The goal is a Fermi velocity of 7.436 ×10⁵ m/s, within 0.010 ×10⁵ m/s, for WMo (Cmme), and the setting we vary is the pressure. All runs use PBE in Elk. The geometries were taken from an earlier relaxation with PBEsol. The calculations can only be carried out at 0, 3, 6 and 12 GPa, so the answer has to come from among these settings.

At 6 GPa, the first calculation yields 7.492 ×10⁵ m/s.

That is above the target. To see which way the value moves, we also ran at 0 GPa and obtained 7.379 ×10⁵ m/s.

A straight line through the last two runs reaches the target at about 3.0 GPa. The nearest available setting is 3 GPa, and it gives 7.437 ×10⁵ m/s.

That is close enough to the target of 7.436 ×10⁵ m/s, and no further runs are needed.